The aim is the thickness of a film with (010) faces that brings the density of states near the Fermi level of TaWMo2 (Cmm2) to 1.02 states/eV per atom, within 0.02 states/eV per atom. Calculations with PBE in VASP answer this. Computations were restricted to 4.6, 6.8, 9.1 and 11.4 Å.

A first run at 9.1 Å gives 0.81 states/eV per atom. This falls short of the target, and a single point does not show which way to move. A run at 4.6 Å gives 1.03 states/eV per atom. This meets the target within tolerance, which ends the search.